Here is the question. At which biaxial strain in its plane does the effective hole mass of GaInSeS (single layer) reach 2.668 mₑ, within 0.020 mₑ? We answer it with PBEsol calculations in GPAW. There are runs at -0.5, 0, +0.5 and +1 %. Those are the only settings we can use.

We start at 0 %. The result is 2.865 mₑ. We are above the target. To learn which way to move, we run at +1 %. The result is 2.657 mₑ. That result falls inside the tolerance. The search ends here, with two runs in total.